The aim was to find the pressure that brings the lattice parameter c of Cr2SI2O (Pmm2) to 8.6119 Å, within 0.0200 Å. I calculated it with rev-vdW-DF2 in VASP 6.6.1. My runs can be set up at 0, 1, 2 and 3 GPa and nowhere else.

I started at 0 GPa, which gives 8.8194 Å. So far the value is too high. Since pressure usually shortens the lattice parameters, I moved to 2 GPa, which gives 8.4536 Å.

Taking the last two runs and joining them by a straight line gives about 1.1 GPa for the target. Running 1 GPa, the closest available, gives 8.6100 Å. The result meets the target of 8.6119 Å within the tolerance, so the search ends after three runs.